### Target band gap for AlGa5N6 (P3m1): search over biaxial strain in the (10-10) plane

The search looks for the biaxial strain in the (10-10) plane that brings the band gap of AlGa5N6 (P3m1) to 2.11 eV within 0.01 eV, using PBE calculations in the unnamed plane-wave code. Calculations can be run at -3.6, -2.4, -1.2 and 0 % and at no other settings.

The search starts at -3.6 % with a result of 2.15 eV. The first run used an end of the available range and gave a value above the target. Only settings on one side remain, so -1.2 % is run next. It gives 2.04 eV. From a straight line through the last two results, the target lies near -2.7 %. At -2.4 %, the closest available setting, the result is 2.11 eV. The target is met at -2.4 %, with 2.11 eV.